At which strain along [010] under uniaxial stress does the uniaxial stress of Al5Ga2InSb2As6 (Pm) come to -1.0 GPa, within 0.2 GPa? Calculations with PBEsol in GPAW are used to answer this. Calculations are available only at the following settings: -2, -1, +1 and +2 %.

At +1 %, the first run yields 0.9 GPa. Because more stretching needs more tensile stress, a value that is too high points the search towards -2 %, where the result is -1.9 GPa.

A linear estimate based on the last two runs gives about -1.0 %. Taking the nearest available setting, -1 %, the result is -0.9 GPa. As this falls within the tolerance, the search is complete.